Sought here is the pressure that gives CuBiO2 (P4mm) a Fermi velocity of 5.346 ×10⁵ m/s within 0.020 ×10⁵ m/s. The values come from PBEsol in VASP. Sampling is restricted to 0, 2, 4 and 8 GPa, with nothing in between.

With 0 GPa as the starting point, the value is 5.295 ×10⁵ m/s. Starting from an extreme setting gave a value that was too low. That leaves settings on one side only, and 2 GPa comes next, with a result of 5.408 ×10⁵ m/s. Between 0 GPa and 2 GPa lies the target, 5.346 ×10⁵ m/s, but neither of these neighbouring settings comes within the tolerance. 0 GPa gives the closest result, 5.295 ×10⁵ m/s. Interpolating linearly between the two results gives an estimate of about 0.9 GPa.